**Dependence of the Fermi velocity of PdTe (NiAs type) on strain along [0001] under uniaxial stress**

This section determines the strain along [0001] under uniaxial stress required for PdTe (NiAs type) to reach a Fermi velocity of 6.01 ×10⁵ m/s within 0.01 ×10⁵ m/s. All runs were performed in the unnamed plane-wave code at the r2SCAN level. Only the settings -3.6, -2.4, -1.2 and 0 % can be used for the runs.

The first setting tested was 0 %, giving 5.92 ×10⁵ m/s. A value that was too low was obtained with the first run, which used an extreme setting. Settings on one side only are left to be tried. −1.2 % was run next and yielded 6.02 ×10⁵ m/s. The target of 6.01 ×10⁵ m/s is thereby met within the tolerance, and the search was stopped.